Which of the films with (100) faces has the wanted density of states near the Fermi level

The goal is to find which of 12 films with (100) faces has a density of states near the Fermi level of 0.376 states/eV per atom, within 0.040 states/eV per atom. The density of states near the Fermi level is calculated with PBEsol in Quantum ESPRESSO, one candidate at a time. The table below lists the mean nearest-neighbour distance of each candidate. These values come from earlier calculations.

| candidate | crystal structure | film | mean nearest-neighbour distance (Å) |
|---|---|---|---|
| CaPd2As2(100) | I4/mmm | 6.4 Å | 2.57 |
| BaCoNiAs2(100) | I-4m2 | 4.0 Å | 2.42 |
| HfCo2Si2(100) | I4/mmm | 7.4 Å | 2.31 |
| TiCd(100) | P4/nmm | 4.3 Å | 2.71 |
| NiRuSi4(100) | C2/m | 18.6 Å | 2.32 |
| NbMo2(100) | Fmmm | 6.3 Å | 2.59 |
| Ca3Hg2(100) | P4/mbm | 8.4 Å | 3.09 |
| Si2GeC(100) | P-4m2 | 8.7 Å | 2.05 |
| Ti5VN6(100) | C2/m | 12.6 Å | 2.04 |
| TaNbRu2(100) | P2/m | 9.0 Å | 2.62 |
| LaRh2B2C(100) | I4/mmm | 5.8 Å | 1.91 |
| MnCuAs(100) | P4/nmm | 5.3 Å | 2.43 |

Among films with (100) faces, a larger mean nearest-neighbour distance mostly goes with a higher density of states near the Fermi level. This is known from earlier results. It helps us choose the next candidate.

First, BaCoNiAs2(100) is calculated. The result is 0.793 states/eV per atom. Since the value is too high, the search moves to a smaller mean nearest-neighbour distance. The next candidate is Ti5VN6(100), with 2.04 Å. It gives 0.449 states/eV per atom. A straight line through the last two results puts the target at a mean nearest-neighbour distance of about 1.96 Å. Of the remaining candidates, LaRh2B2C(100) comes nearest, with 1.91 Å. It gives 0.404 states/eV per atom. The result lies within the tolerance. This crystal is the answer, found after three runs.